The question is this. At which share of S replaced by Se does the density of ZnS (zinc blende) reach 4.910 g/cm³, within 0.050 g/cm³? Calculations with r2SCAN in VASP will answer it. Calculations are available only at the following settings: 0, 25, 50, 75 and 100 %.

The first setting is 100 %. It gives 5.271 g/cm³. The value from the first run is too high. That run used the outermost setting, so nothing lies further in that direction. We therefore turn to 50 %, and obtain 4.762 g/cm³.

On a linear estimate, the target lies at about 65 %. The nearest setting we can use is 75 %. There the value is 5.029 g/cm³. Neither 50 % nor 75 % gives a result within the tolerance, although the target of 4.910 g/cm³ lies between them. No other setting lies in between. The closest result is 5.029 g/cm³, from 75 %. A straight line between the two points meets the target near 64 %.